# A crystal with a chosen lattice parameter b among crystals of space group Immm that contain oxygen

Among 8 crystals of space group Immm that contain oxygen, we search for a lattice parameter b of 6.69 Å, with a tolerance of 0.01 Å. The lattice parameter b is calculated for one candidate after another, with TM in VASP.

The mean atomic mass of each candidate is already known. It is listed below.

\begin{tabular}{lr}
\hline
candidate & mean atomic mass (u) \\
\hline
Hf2SiSnO8 & 53 \\
Hf3SiO8 & 58 \\
SiGe2SnO8 & 35 \\
IrW3O8 & 73 \\
Hf3TiO8 & 59 \\
Hf3SnO8 & 65 \\
Hf3GeO8 & 61 \\
SiSnPb2O8 & 57 \\
\hline
\end{tabular}

The choice was guided by earlier results for crystals of space group Immm that contain oxygen. In that group, those with a higher mean atomic mass mostly have a larger lattice parameter b.

First we calculate SiGe2SnO8. It gives 6.26 Å. This is too low. So we pick a crystal with a higher mean atomic mass: Hf3SiO8, with 58 u. It gives 6.57 Å. A straight line through the last two results puts the target at a mean atomic mass of about 67 u. Of the crystals left, Hf3SnO8 comes closest, at 65 u. It gives 6.80 Å. A linear estimate from the last two results gives a mean atomic mass of about 62 u. Hf3GeO8 is the closest of the remaining candidates, with 61 u. It gives 6.69 Å. The value is close enough to 6.69 Å. This crystal is the answer.